## Which pressure gives ZnHgSe2 (P3m1) the lattice parameter c we want?

At which pressure does the lattice parameter c of ZnHgSe2 (P3m1) reach 27.2544 Å, to within 0.0300 Å? Calculations with PBEsol in VASP 6.6.1 can answer that. The calculations can only be run at a fixed set of settings: 0, 1.5, 3 and 4.5 GPa.

Starting at 0 GPa, the calculation gives 27.4921 Å. It is well established that pressure usually shortens the lattice parameters. Given that the current value is too high, 1.5 GPa is the natural next choice, and it yields 27.3267 Å. Heading the right way but not yet there, the next calculation goes on to 3 GPa. It returns 27.1810 Å. Neither 1.5 GPa nor 3 GPa lands within the tolerance, although these neighbouring settings give results on either side of 27.2544 Å. The nearer one is 1.5 GPa, with 27.3267 Å. Interpolating in a straight line, the target would be reached at about 2.2 GPa.